Which of 10 crystals of space group R-3m that contain carbon had an elastic constant C33 of 442.9 GPa, within 9.0 GPa? To find out, we calculated the elastic constant C33 of one candidate at a time, using PBEsol in the unnamed plane-wave code. Before starting, we collected the volume per atom of every candidate from earlier calculations, as shown in the following table.

\begin{tabular}{lr}
\hline
candidate & volume per atom (Å³) \\
\hline
Ta3Al4C6 & 11.10 \\
In4C3 & 16.71 \\
ZnCN2 & 10.48 \\
TaAlC2 & 10.32 \\
Ta2CS & 13.47 \\
Hf2AlC & 16.26 \\
VAlC2 & 9.05 \\
ZnCdC2N4 & 11.72 \\
Hf2Ta3C5 & 11.40 \\
NbAlC2 & 10.34 \\
\hline
\end{tabular}

Among crystals of space group R-3m that contain carbon, a larger volume per atom had mostly gone together with a lower elastic constant C33 in earlier results. This pattern helped us decide which candidate to try.

We began with ZnCdC2N4 and obtained an elastic constant C33 of 336.0 GPa.

Since the value was too low, the next candidate needed a smaller volume per atom. We took VAlC2 (9.05 Å³), which gave 460.2 GPa.

We drew a straight line through the last two results. It reached the target at a volume per atom of about 9.42 Å³, so we took TaAlC2, the closest remaining candidate at 10.32 Å³. It gave 468.5 GPa.

The calculation for TaAlC2 moved away from the target. This went against the rule of thumb, so the volume per atom did not tell the whole story. The search continued. Since the value was too high, the next candidate needed a larger volume per atom. We took ZnCN2 (10.48 Å³), which gave 412.8 GPa.

The result was below the target. We therefore picked NbAlC2, with a smaller volume per atom of 10.34 Å³, and got 444.6 GPa.

This crystal met the target of 442.9 GPa within the tolerance, so we stopped.